Using CP2K at the PBEsol level, we searched for the pressure giving V2ZnO6 (C2/m) a minimum direct gap of 2.16 eV, within 0.01 eV. Relaxation of the structures had been done with r2SCAN ahead of these runs. Calculations can only be run at the following settings: 0, 2, 4, 6 and 8 GPa.

Starting at 6 GPa, we obtain 2.14 eV. This falls short of the target. To find the direction, a second run at 8 GPa was needed, and it gives 2.13 eV. Drawing a straight line through the last two results suggests about 2.0 GPa. The nearest setting we can use is 2 GPa, giving 2.19 eV. The target is enclosed by 2 GPa and 6 GPa. A run at 4 GPa, between them, yields 2.16 eV. That meets the tolerance, and the search finishes after four runs.